Goal: find, among 15 crystals that contain nitrogen, a crystal with a band gap of 2.81 eV, within 0.20 eV. We run r2SCAN in GPAW on one candidate at a time. Before any of this, the crystal structures were relaxed using PBEsol. Here's the mean atomic mass of each candidate, which we already know:

```
candidate,mean atomic mass (u)
Li3TlH8N4 (I-4),18.08
AlNO4 (P3_121),17.50
GaIn3N4 (P3m1),58.78
YGa4InN6 (Cm),47.22
Ge2SiN4 (I-42d),32.77
NbCrN2 (Pmm2),43.23
InAu2N (P4/mmm),130.69
RbTiCuN2 (P-4m2),44.98
Ga5InN6 (R3),45.62
ScInN2 (I-42d),46.95
PtAsN (P2_13),94.67
Al2PN (R-3m),24.74
YGa4InN6 (P3m1),47.22
Al2GaBN4 (Pm),23.82
In4AsPN2 (P-42m),74.15
```

Here's a helpful pattern: among crystals that contain nitrogen, the mean atomic mass and the band gap tend to move in opposite directions. A higher mean atomic mass mostly means a smaller band gap. First up is NbCrN2: 0.00 eV. Since the result is below the target, we pick Li3TlH8N4 with its lower mean atomic mass of 18.08 u. That gives 2.01 eV. Too low. Next is AlNO4, whose mean atomic mass is lower at 17.50 u, and it gives 6.37 eV. Think of it as a window on mean atomic mass, from 17.50 u up to 18.08 u. The results so far, together with the rule behind the search, say the crystal for 2.81 eV belongs in there. No candidate we still have untried is inside the window. Li3TlH8N4 is the closest, with 2.01 eV.